Calculations with PET-OMAD-S in UPET 0.3.1 were used to find the pressure at which MoPbO3 (cubic perovskite) attains a density of 9.44 g/cm³, within 0.01 g/cm³. No settings other than 0, 2, 4 and 6 GPa can be used in the calculations.

The first run, at 0 GPa, gave 9.27 g/cm³.

The result up to this point was too low. This, together with the fact that pressure raises the density, led to 4 GPa being calculated next, and 9.45 g/cm³ was obtained.

With this, the target was reached to within the tolerance after two runs in total.

By interpolation between the runs, a value of exactly 9.44 g/cm³ would be reached at about 3.78 GPa.